The task here is to find the pressure that brings the mean nearest-neighbour distance of ZrSnPb2O6 (R3m) to 2.079 Å, with a tolerance of 0.001 Å. The answer comes from calculations with LDA using GPAW 26.7.0. Calculations are available only at the following settings: 0, 2.5, 5 and 7.5 GPa.

The first run, at 0 GPa, gives 2.091 Å. The value so far is too high. Since pressure usually brings the atoms closer together, the next setting should lie on the side this indicates, so we try 5 GPa. It gives 2.079 Å. The result lies within the tolerance, so no further runs are needed.